### Matching a prescribed formation energy within a set of crystals that contain magnesium

Which of 11 crystals that contain magnesium has a formation energy of -0.8384 eV/atom, within 0.0500 eV/atom? I calculate the formation energy candidate by candidate with LDA in CP2K. Earlier calculations give the following mean nearest-neighbour distance for the candidates.

```
candidate,mean nearest-neighbour distance (Å)
Mg3SiGe2N6 (C2/m),2.0019
MgZn3Se4 (R3m),2.4339
Mg4SnTe4Se (R3m),2.9191
Mg5Zn2Se7 (Immm),2.6723
MgZn3Te4 (P3m1),2.6272
MgZn3S4 (P3m1),2.3119
Mg3ZnO4 (P4mm),1.9790
CsKMgTe2 (P-4m2),3.1551
MgS (wurtzite),2.4406
MgIn2S4 (spinel),2.5050
Mg5ZnO6 (C2/m),2.0937
```

Among crystals that contain magnesium, a larger mean nearest-neighbour distance has mostly gone with a higher formation energy in earlier results. I let this guide my choice. The first candidate is MgZn3S4, which gives -1.0493 eV/atom. Since the result falls short of the target, I choose MgZn3Se4, with a larger mean nearest-neighbour distance of 2.4339 Å. It yields -0.7915 eV/atom. This is the crystal sought. The search is complete.